Finding the pressure that gives Al2O3 (R-3c) a chosen change in volume per atom

Which pressure gives Al2O3 (R-3c) a change in volume per atom of -6.96 %? A deviation of up to 0.20 % is accepted. The change in volume per atom is calculated with PBEsol in VASP. The available settings are 5, 10, 15 and 20 GPa. No others can be computed.

Start at 10 GPa. This gives -3.72 %. The value is too high, and one point gives no direction. A second run at 20 GPa gives -6.86 %. This is within the tolerance. The search ends.